The aim was to find the biaxial strain in the (001) plane at which the minimum optical phonon frequency of NaPN2 (I-42d) came to 160.47 cm⁻¹, within 0.70 cm⁻¹. The runs used PBEsol in VASP 6.6.1. Only a fixed set of settings was available for the simulations: -2.4, -1.6, -0.8 and 0 %.

Starting at 0 %, the calculation returned 146.63 cm⁻¹. An extreme setting opened the search and produced a value below the target. The next step therefore went the only way left, to -0.8 %, where the result was 150.14 cm⁻¹. Since the last step had not gone far enough, a run at -2.4 % followed. It gave 160.12 cm⁻¹. That settled it. The result lay within the tolerance, and three runs had been enough.